One candidate at a time, the mean nearest-neighbour distance of 9 crystals that contain aluminium is calculated with r2SCAN in VASP until one comes to 2.4634 Å within 0.0400 Å.

The candidates are listed below with their mean atomic mass, which is already known.

| candidate | mean atomic mass (u) |
|---|---|
| AlBSbAs (Pm) | 59 |
| AlGaIn2Sb4 (Amm2) | 102 |
| YAl2N3 (P2_1/m) | 31 |
| AlIn3P2O10 (P1) | 37 |
| TiAl6Ru3 (Amm2) | 51 |
| Al3B3SbN5 (Amm2) | 25 |
| Al2GaN3 (Imm2) | 28 |
| AlGa2B3N6 (Cm) | 24 |
| NbAlC2 (P-6) | 36 |

The choice is guided by earlier results for crystals that contain aluminium: where the mean atomic mass is higher, the mean nearest-neighbour distance is mostly larger too. First comes YAl2N3. Its mean nearest-neighbour distance is 2.0196 Å. The last result is too low, so a crystal with a higher mean atomic mass comes next: AlBSbAs, at 59 u. It gives 2.2938 Å. The result falls short, so a higher mean atomic mass is tried: AlGaIn2Sb4, at 102 u, gives 2.7186 Å. Search closed without a match. On the results so far and the rule guiding the search, the wanted crystal should have a mean atomic mass between 59 u and 102 u, but none of the untried candidates falls within that range. The nearest result was that of AlBSbAs, at 2.2938 Å.